# Screening crystals that contain cadmium for a given band gap

The question here is which of 15 crystals that contain cadmium has a band gap of 0.52 eV, within 0.09 eV. The band gap was calculated with PBEsol in VASP 6.6.1, for one candidate at a time.

The following table lists the mean nearest-neighbour distance of each candidate, taken from earlier calculations.

| candidate | structure | mean nearest-neighbour distance (Å) |
|---|---|---|
| Cd2Hg4Te3S3 | P3m1 | 2.6459 |
| Ti2CdSi | Pmmm | 2.7196 |
| Zn3CdTe2Se2 | Pm | 2.5106 |
| BaCdF4 | P4/mmm | 2.4365 |
| Cd4Si3GeN8 | P1 | 1.8805 |
| Cd3Au9SnPb2 | R3 | 2.7817 |
| CdSiPbTe4 | R3m | 2.9254 |
| CaMg3CdO5 | Imm2 | 2.1651 |
| Cd2Co | Fddd | 2.6258 |
| Cd8Te7Se | Pmm2 | 2.7673 |
| Be3Cd3SeS5 | Cm | 2.2127 |
| MgCdGe2P4 | I-4 | 2.3826 |
| MgSc4CdS8 | F-43m | 2.4960 |
| MgZnCd2O4 | R3m | 2.0215 |
| Mg2CdPt | P6_3/mmc | 2.6916 |

Earlier results for crystals that contain cadmium show that those with a larger mean nearest-neighbour distance mostly have a smaller band gap. We use this to guide the choice of candidates.

The search begins with Be3Cd3SeS5. Its band gap is 1.81 eV. This is too high, so the next candidate should have a larger mean nearest-neighbour distance. We chose Zn3CdTe2Se2, with a mean nearest-neighbour distance of 2.5106 Å, which gives 0.56 eV. With this result, the crystal is identified after two runs.